I wanted to know at which share of Se replaced by Te the longitudinal speed of sound of MgSe (rock salt) would come to 4.488 km/s, within 0.050 km/s. This was worked out with HSE12 calculations in the unnamed code. The only settings at which runs could be carried out were 0, 16.7, 66.7, 83.3 and 100 %.

At 66.7 %, the first calculation gave 4.720 km/s. The value was above the target. Since one run could not show the direction, a second run was made at 83.3 %, which gave 4.581 km/s. A straight line through the last two runs reached the target at about 94 %. The nearest available setting was 100 %, which gave 4.468 km/s. At 100 % the value was 4.468 km/s, which met the target. The search took three runs.

The runs were recorded in the table below in the same order as they were made.

```
share replaced (%),longitudinal speed of sound (km/s)
66.7,4.720
83.3,4.581
100,4.468
```